The aim was to find, among 9 crystals of space group R-3, one whose band gap is 3.866 eV to within 0.100 eV, calculating candidates one after another with PBEsol in Quantum ESPRESSO. Below, each candidate is shown with its known mean atomic mass.

```
candidate	mean atomic mass (u)
SnPb6S7	113.3
WMo6	108.5
Ta3RuO8	64.3
ZrAg2WO6	58.7
ScGaBi2O6	62.9
SICl	64.8
MgSnB2O6	26.1
Na2NbBiO6	44.4
CdGeO3	46.6
```

For crystals of space group R-3, earlier results show a smaller band gap mostly where the mean atomic mass is higher, so this trend guides the search.

For ScGaBi2O6, the first candidate, the band gap is 2.627 eV. The value is below the target, and the next candidate therefore has a lower mean atomic mass. For Na2NbBiO6, with 44.4 u, the result is 1.088 eV. Against the rule of thumb, Na2NbBiO6 took the value further from the target, which shows that the mean atomic mass alone does not decide the outcome. The search went on. Since the result is too low, we chose MgSnB2O6, whose mean atomic mass is lower at 26.1 u, and obtained 3.845 eV. This is within the tolerance, so the crystal sought has been found after three runs.